We want the strain along [001] under uniaxial stress that brings the transverse strain of ScNiSb (half-Heusler) to −0.410 %, with a tolerance of 0.050 %. To find it, we run calculations with PBEsol in GPAW 26.7.0 at several settings. Only the settings -2.4, -1.2, +1.2 and +2.4 % are open to us, so we work with these.

Our first try is at +2.4 %, and it comes out at −0.522 %. The current value is too low, and a crystal that is stretched in one direction usually shrinks across it. Both together point to +1.2 % as the next setting. Running it gives −0.266 %. Settings +1.2 % and +2.4 % sit next to each other and bracket the target of −0.410 %, but both results fall outside the tolerance. So there is no setting to report, only the closest one, +2.4 %, which gives −0.522 %. Interpolating linearly between the two gives an estimate of about +1.9 %.